**Selection by formation energy within a set of crystals that contain zinc**

The question is which of 9 crystals that contain zinc has a formation energy of -0.5521 eV/atom, within 0.0600 eV/atom. The formation energy is calculated one candidate at a time with MACE-MPA-0 in MACE.

The volume per atom of each candidate is known from earlier calculations. The values are listed below.

| candidate | structure | volume per atom (Å³) |
|---|---|---|
| MgZn3Te4 | Cm | 31.126 |
| Zr4ZnPt | C2/m | 20.167 |
| Mg2ZnCdO4 | Pmm2 | 10.850 |
| Zn2TeSe | P-4m2 | 26.748 |
| Lu2ZnO4 | I4/mmm | 12.015 |
| CaMgZnN2 | P2/c | 12.931 |
| Zn2Cd4Se3S3 | P-3m1 | 20.794 |
| Zn3Cu2O5 | R3m | 12.149 |
| ZrHfZn | I4mm | 19.986 |

Earlier results for crystals that contain zinc show that those with a larger volume per atom mostly have a higher formation energy. This trend guides the choice of candidates.

Candidate one is Lu2ZnO4. Its calculated formation energy is -2.7610 eV/atom.

The result falls short of the target. So we choose MgZn3Te4, whose volume per atom is larger at 31.126 Å³. Its result is -0.5857 eV/atom.

This is the crystal that was looked for. No further candidates need to be checked.